The strain along [11-20] under uniaxial stress at which LiTaO3 (R3c) attains a prescribed mean nearest-neighbour distance

The question is at which strain along [11-20] under uniaxial stress the mean nearest-neighbour distance of LiTaO3 (R3c) reaches 1.9367 Å, within 0.0007 Å. It is answered by calculations with PET-MAD-S 1.6 in UPET 0.3.1. At settings other than -2, -1, 0, +1 and +2 %, no runs could be done.

Starting at 0 %, one obtains 1.9333 Å. The current result is too low, and stretching a crystal usually moves its atoms apart. This fixes the side on which the next setting is chosen. At +2 % the calculation gives 1.9371 Å. With this value the tolerance is met, and the search is complete. Interpolating between the calculated points, exactly 1.9367 Å would be reached at about +1.79 %.